Target: a density of 2.01 g/cm³, within 0.30 g/cm³, among 14 crystals that contain lithium. Candidates are calculated one at a time with PBEsol in ABINIT. The mean atomic mass of each candidate is already known:

| candidate | structure | mean atomic mass (u) |
|---|---|---|
| Li2Pt | P6_3/mmc | 70 |
| Li2GaRhO4 | P-3m1 | 31 |
| Li2TiAl | Heusler | 22 |
| NaLiLu2O4 | I-4m2 | 55 |
| LiCrRu2 | Heusler | 65 |
| LiCuS | half-Heusler | 34 |
| Rb2LiRhF6 | P-3m1 | 39 |
| LiBO2 | P2_1/c | 12 |
| Li2CN2 | I4/mmm | 11 |
| LiO | rock salt | 11 |
| Li2TiGeO5 | P4/nmm | 24 |
| Li2O | antifluorite | 10 |
| LiMgPdSn | F-43m | 64 |
| LiZn | Fd-3m | 36 |

Guide for the choice: in earlier results on crystals that contain lithium, those with a higher mean atomic mass mostly had a higher density.

First candidate: Li2TiAl. Its density is 2.54 g/cm³.

Above target. Li2CN2, whose mean atomic mass is lower at 11 u, gives 1.54 g/cm³.

By a linear estimate from the last two results, the target lies at about 16 u in mean atomic mass. Next is LiBO2 (12 u): 2.22 g/cm³.

This is the crystal that was sought. The search ends.